**Finding the share of Sn replaced by Sb at which SiGe5Sn4 (Imm2) reached a chosen lattice parameter a**

I wanted to know at which share of Sn replaced by Sb the lattice parameter a of SiGe5Sn4 (Imm2) would come to 4.292 Å, within 0.005 Å. This was worked out with r2SCAN calculations in the unnamed plane-wave code. Runs were possible only at the settings 0, 5, 12.5 and 25 %, so the calculations were limited to these values.

The first run, at 0 %, gave 4.246 Å.

With the first result too low at the outermost setting, only one direction was left to search. I then ran 12.5 %, and it gave 4.292 Å.

This was within the tolerance of the target, so the search ended.